Here the task is to find the biaxial strain in the (0001) plane that brings the density of YScGaN3 (P3m1) to 5.85 g/cm³, with a tolerance of 0.01 g/cm³. The runs are done with PBE in VASP. My calculations are limited to the following settings: -3, -2, -1 and 0 %.

At 0 % I obtain 5.67 g/cm³. I have a value that is too low. Because stretching a crystal usually lowers its density, the next setting to try is −1 %, and it yields 5.76 g/cm³. If the value changed linearly, the target would be reached at about −2.0 %. The closest available setting is −2 %. It gives 5.85 g/cm³. This is close enough to the target of 5.85 g/cm³, and the search ends after three runs.

The next table gathers the runs described so far, listed in the order I ran them.

| strain (%) | density (g/cm³) |
|---|---|
| 0 | 5.67 |
| −1 | 5.76 |
| −2 | 5.85 |